Among 13 crystals of three elements, one with a volume per atom of 30.96 Å³, within 0.90 Å³, was sought. The volume per atom was calculated for one candidate at a time with UPET 0.3.1 at the PET-OMat-S level. Known values of the mean atomic mass for the candidates are listed as follows.

| candidate | mean atomic mass (u) |
|---|---|
| CsCu2Br3 (Cmcm) | 83 |
| Ga3As2P (P3m1) | 65 |
| YAuSn (P6_3mc) | 135 |
| Al2CO (R-3m) | 20 |
| PrH3O3 (P6_3/m) | 27 |
| LiRhO2 (R-3m) | 35 |
| WSbP (Cmc2_1) | 112 |
| K2InTl (F-43m) | 99 |
| BaAu2Sn2 (P4/nmm) | 154 |
| KMnSe2 (R3m) | 63 |
| In2CoNi (P4/mmm) | 87 |
| In2Bi3Sb (P-6m2) | 163 |
| InFeCo2 (Heusler) | 72 |

Earlier results for crystals of three elements show that those with a higher mean atomic mass mostly have a larger volume per atom. This is used to guide the choice of candidates.

The search was started with PrH3O3. Its volume per atom was found to be 10.03 Å³. A result below the target was obtained, so YAuSn was selected, having a higher mean atomic mass of 135 u. The calculation gave 23.87 Å³. Since the last result was too low, a candidate with a higher mean atomic mass was taken. For In2Bi3Sb (163 u), 31.47 Å³ was obtained. This crystal meets the tolerance and is recorded as the result of the search, which required three runs.